**Selecting by effective hole mass among crystals of three elements**

I sought, among 10 crystals of three elements, a crystal with an effective hole mass of 0.18 mₑ within 0.02 mₑ. The effective hole mass was computed with PBEsol in VASP, one candidate at a time. Earlier calculations provide the minimum direct gap of every candidate, and I collect them here.

| candidate | structure | minimum direct gap (eV) |
|---|---|---|
| CsTlF2 | P4/mmm | 3.308 |
| Zn2HgTe3 | I-4m2 | 0.393 |
| Mg3Se2S | P-3m1 | 2.608 |
| In2HgSe4 | I-4 | 0.510 |
| Al6SbAs5 | Cm | 0.973 |
| Y3InN4 | I4/mmm | 0.809 |
| CsNa2As | Heusler | 0.577 |
| Ag2GeS3 | Cc | 0.322 |
| Ga3AlN4 | Pm | 2.384 |
| Ga6AsP5 | P-4m2 | 1.393 |

In earlier results for crystals of three elements, the minimum direct gap and the effective hole mass have mostly risen together, a larger minimum direct gap going with a larger effective hole mass. I follow this trend in picking the next candidate. The first candidate is Mg3Se2S, with an effective hole mass of 0.40 mₑ. Too high. The next choice is therefore Ga6AsP5, with a smaller minimum direct gap of 1.393 eV. Its result is 0.19 mₑ. With this, I have found the crystal sought. The search took two runs.